For Pd (fcc), the question is which pressure gives a density of 12.1 g/cm³, with a tolerance of 0.1 g/cm³. The runs use r2SCAN in the unnamed code. Calculations are available only at 0, 5, 10, 15 and 20 GPa.

Starting at 0 GPa, the result is 11.8 g/cm³. So far the value is too low. It is known that pressure raises the density, and this points to 5 GPa as the next setting. The calculation there gives 12.1 g/cm³. Since the value is now within the tolerance, no further runs are needed. The search took two runs in all.